**Search among crystals of space group P-6m2 for a specified density**

Which of 12 crystals of space group P-6m2 has a density of 4.7 g/cm³ within 0.3 g/cm³? To answer this, candidates were calculated one after another using PBE as implemented in VASP. The candidates and their known mean atomic mass are as follows.

```
candidate    mean atomic mass (u)
Zn2In3Ag3                     100
NiCuS2                         47
Sc2InBi3                      139
YMn6Ge5Sn                      69
LiInAsCl                       58
ZrTa6SiC4                     104
Rh6GePb                       112
Zr4AlInC2                      66
MgMn6Al3As3                    51
AlCu6Rh                        64
Ga2CO                          42
Al3Cu3Ru2                      59
```

For crystals of space group P-6m2, earlier calculations indicate that the density is mostly higher where the mean atomic mass is higher. This relation informed the order in which candidates were examined.

1. For Zn2In3Ag3, taken first, the result is 8.2 g/cm³.
2. This is too high, so a crystal with a lower mean atomic mass was chosen next: Al3Cu3Ru2, with a mean atomic mass of 59 u. It gives 6.7 g/cm³.
3. As the result exceeds the target, we turned to NiCuS2, whose mean atomic mass is lower (47 u). The calculated value is 4.7 g/cm³.

This crystal is therefore the one sought, and the search ends here.